## Tuning the work function of LiC6 (P6/mmm) by varying the thickness of a film with (10-10) faces

Runs with PBE in CP2K 2026.2 were used to locate the thickness of a film with (10-10) faces at which the work function of LiC6 (P6/mmm) equals 5.558 eV to within 0.009 eV. Before these calculations, the structures had been relaxed with PBEsol. Runs are restricted to the following settings: 3.7, 7.5, 11.2 and 14.9 Å.

I started at 14.9 Å, which gives 5.536 eV. The first result, taken at the outermost setting, was under the target. The search can only move one way from there, so 7.5 Å followed, giving 5.626 eV.

Since the results at 7.5 Å and 14.9 Å bracket the target, I ran 11.2 Å next, which lies between them. It gives 5.558 eV. That meets the target within the tolerance, and the search ends there.